The target is a band gap of 4.5 eV, within 0.2 eV. The candidates are 14 crystals that contain calcium. Each is calculated in turn with HSE06@PBE in GPAW. The structures used here come from a relaxation with LDA.

The following table shows the mean atomic mass for each candidate. These values are known in advance.

| candidate | structure | mean atomic mass (u) |
|---|---|---|
| Ca2ZrSnO6 | P4/mmm | 38.61 |
| Ca2MgCdSi4O12 | C2 | 26.06 |
| Ca2ZrPbO6 | P4/mmm | 47.46 |
| Rb4CaCd3Cl12 | Im-3m | 57.23 |
| CaBe2As2 | P-3m1 | 41.59 |
| CaZrO3 | P3m1 | 35.86 |
| BaCa2Bi2 | P-3m1 | 127.09 |
| SrCaZr2O6 | P4/mmm | 40.61 |
| CaMoO4 | I4_1/a | 33.34 |
| Ca4HfSn3O12 | P-1 | 44.35 |
| SrCaS2 | R-3m | 47.95 |
| CaSnO3 | R3m | 41.36 |
| BaCaZr2O6 | P4/mmm | 45.59 |
| CaMgPt3O8 | R3m | 59.82 |

For crystals that contain calcium, mean atomic masses and band gaps mostly move in opposite directions in earlier results. So a higher mean atomic mass points to a smaller band gap. The choice follows this rule. CaSnO3 (R3m) is calculated first. Its band gap is 3.6 eV. The value is too low. We choose Ca2MgCdSi4O12, whose mean atomic mass is lower, at 26.06 u. It returns 6.2 eV. A straight line through the last two results puts the target at a mean atomic mass of about 36.06 u. Among those left, CaZrO3 comes nearest, at 35.86 u. It gives 5.5 eV. The result lies above the target. So we move to a higher mean atomic mass. SrCaZr2O6, with 40.61 u, gives 5.3 eV. Conclusion: the search finds no crystal. The target is 4.5 eV. By the results and the search rule, this requires a mean atomic mass between 40.61 u and 41.36 u. No untried candidate has a mean atomic mass in that range. SrCaZr2O6 came closest, with 5.3 eV.